Target: a density of 6.55 g/cm³ for GeSn3O8 (Immm), within 0.01 g/cm³. Setting varied: strain along [010] under uniaxial stress. Method: PBE in Quantum ESPRESSO. Values are available at -1.5, -0.75, 0, +0.75 and +1.5 %. Other settings have no entries.

Run 1 is at 0 %. The result is 6.48 g/cm³.

The value so far is too low. Since stretching a crystal usually lowers its density, the next run uses −1.5 %. It gives 6.55 g/cm³.

This matches the target of 6.55 g/cm³ within the tolerance. The search stops after two runs.